**Finding the share of Cd replaced by Zn that gives CdCuAg (Imma) its target volume per atom**

The question for CdCuAg (Imma) is at which share of Cd replaced by Zn its volume per atom reaches 15.69 Å³, within 0.06 Å³. We are answering it with PBEsol calculations in GPAW 26.7.0. For now, the set of settings we can run is limited to 0, 25, 50, 75 and 100 %.

First up is the run at 25 %, which gives 16.11 Å³. Too high so far. To see which way the value moves, we ran a second point at 75 % and got 15.55 Å³. The target lies between the results at 25 % and 75 %, so we went to 50 %, in between. It gives 15.84 Å³. The search ends without a match. The target of 15.69 Å³ falls between the results for 50 % and 75 %, two neighbouring settings, yet both miss the tolerance. 75 % comes closest at 15.55 Å³, and interpolating linearly puts the target at roughly 63 %.